Calculations with PBEsol in GPAW 26.7.0 were used to determine at which pressure the lattice parameter c of Ti2FeSe2S2 (C2/m) comes to 5.70 Å, within 0.02 Å. Runs are available at 0, 5, 10 and 20 GPa and at no other settings, which means the setting in question can only be one of these.

The initial run is made at 0 GPa and gives 5.82 Å. It is known that pressure usually shortens the lattice parameters. With the current value too high, this pointed the search toward 10 GPa, and the run there gave 5.65 Å. From a straight line through the last two runs, the target should be reached at about 7.1 GPa. The next run is therefore made at 5 GPa, the nearest setting available, and gives 5.73 Å. Although 5.70 Å falls between the results of the adjacent settings 5 GPa and 10 GPa, neither lies within the tolerance, so the search ends without a match. The best available setting is 5 GPa, giving 5.73 Å, and interpolating linearly between the two results gives about 6.9 GPa.

The table below lists every run described above, in the order in which it was carried out.

```
pressure (GPa)  c (Å)
0                5.82
10               5.65
5                5.73
```